We look for the strain along [1-100] under uniaxial stress that brings the density of CuAuSn2 (P-3m1) to 10.02 g/cm³ within 0.01 g/cm³, using PET-MAD-S 1.6 in UPET. The set of possible settings consists of -3, -1.5, 0, +1.5 and +3 % and nothing in between.

The first run, at 0 %, gives 9.98 g/cm³. We know that stretching a crystal usually lowers its density. With the current value too low, this points to -3 %, which yields 10.06 g/cm³.

A linear estimate puts the target at about -1.5 %. The closest available setting is -1.5 %, which yields 10.02 g/cm³. We accept this result, since it falls within the tolerance around the target 10.02 g/cm³. The search ends after three runs.